This search goes through 10 crystals of space group P-3m1 to find one with an elastic constant C12 of 164.87 GPa, within 3.00 GPa. Candidates are calculated one by one with PET-OMat-S, using UPET. Each candidate's mean nearest-neighbour distance is known from earlier calculations. The values are:

| candidate | mean nearest-neighbour distance (Å) |
|---|---|
| Mg3As2 | 2.69 |
| CuAu2Pt3Sn6 | 2.73 |
| In2AuSb3 | 2.94 |
| CrMo5N6 | 2.15 |
| Ni2IrSi6 | 2.37 |
| Fe5CoSe6 | 2.54 |
| Hf3Ti3Al2C4 | 2.31 |
| Nb2AlAsS4 | 2.46 |
| Mg2CdBi2 | 3.05 |
| ZnPb2TeSe2 | 2.97 |

Earlier results for crystals of space group P-3m1 show that those with a larger mean nearest-neighbour distance mostly have a lower elastic constant C12. This rule guides the choice of the next candidate.

The first calculation is for Fe5CoSe6 and gives 83.05 GPa.

This is too low, so the next candidate should have a smaller mean nearest-neighbour distance. We take CrMo5N6, whose mean nearest-neighbour distance is 2.15 Å. It gives 165.43 GPa.

The value is within the tolerance. This crystal is therefore the one sought, and the search ends after two runs.